**Na2Te (antifluorite): finding the pressure that gives the wanted lattice parameter a**

The task is to find the pressure that brings the lattice parameter a of Na2Te (antifluorite) to 6.80 Å, within 0.02 Å. Calculations with r2SCAN+D3(BJ) in VASP answer it. We restrict the search to 0, 2, 4 and 6 GPa, since the setup allows runs at these settings only.

Our first run uses 0 GPa and returns 7.20 Å. The result so far is too high. Since pressure usually shortens the lattice parameters, the search moves to 2 GPa, which gives 6.99 Å. A linear estimate from the last two runs puts the target near 3.8 GPa. We run the nearest available setting, 4 GPa, and get 6.88 Å. Drawing a straight line through the last two results, we expect the target at about 5.5 GPa. The closest setting we can use is 6 GPa, which gives 6.79 Å. This lies within the tolerance, and the search closes after four runs.